Screening crystals that contain titanium by elastic constant C13

I have 12 crystals that contain titanium to choose from and want one with an elastic constant C13 of 38.87 GPa, within 5.00 GPa. The elastic constant C13 is calculated with PET-OMat-S in UPET 0.3.1, candidate by candidate. The table shows the volume per atom of the candidates, taken from earlier calculations.

| candidate | structure | volume per atom (Å³) |
|---|---|---|
| Ti3Ir3Si2Ge | P-62m | 15.01 |
| Ti2CuPt | P4/mmm | 15.19 |
| TiCoF6 | P4/mmm | 15.40 |
| Ti2Al5Co | P4/mmm | 14.89 |
| TiAl2W3C2 | P3m1 | 13.49 |
| TiCdBi2 | R-3m | 26.51 |
| Ti2MoSiC2 | P-6m2 | 11.97 |
| HfTi2C2N | P-3m1 | 10.79 |
| TiNb3N4 | R-3m | 10.68 |
| ZrTiGe | P4/nmm | 18.69 |
| TiSi4GeN8 | I-4 | 10.58 |
| TiMoN | R3m | 12.38 |

Earlier results on crystals that contain titanium link a larger volume per atom to a lower elastic constant C13 in most cases, and I rely on that when picking candidates.

I begin the search with TiAl2W3C2 and obtain an elastic constant C13 of 145.00 GPa.

Since the value is too high, I choose a crystal with a larger volume per atom, namely ZrTiGe at 18.69 Å³. Its result is 59.00 GPa.

To bring the value down, I go to a crystal with a larger volume per atom: TiCdBi2 (26.51 Å³). It gives 41.15 GPa.

This is the crystal I was looking for, so the search ends here.